### A search among crystals of space group P-31m that contain oxygen for a given elastic constant C44

To find a crystal among 8 crystals of space group P-31m that contain oxygen whose elastic constant C44 equals 51 GPa within 1 GPa, we calculated the elastic constant C44 candidate by candidate using r2SCAN in VASP 6.6.1. The candidates and their mean nearest-neighbour distance, taken from earlier calculations, are summarised in the following table.

| candidate | mean nearest-neighbour distance (Å) |
|---|---|
| SrPt2O6 | 2.04 |
| PbAs2O6 | 1.92 |
| SrNi2O6 | 1.91 |
| SrPd2O6 | 2.02 |
| CdAs2O6 | 1.89 |
| PbSb2O6 | 2.06 |
| SrAs2O6 | 1.92 |
| CaAs2O6 | 1.90 |

Earlier results for crystals of space group P-31m that contain oxygen link a larger mean nearest-neighbour distance to a lower elastic constant C44 in most cases, and this tendency served as a guide in choosing among them. The first candidate, CaAs2O6, gives an elastic constant C44 of 56 GPa. The value exceeds the target, and we therefore selected SrAs2O6, whose mean nearest-neighbour distance of 1.92 Å is larger. Its calculation gives 51 GPa. This crystal is therefore the one sought, and the search ended after two runs.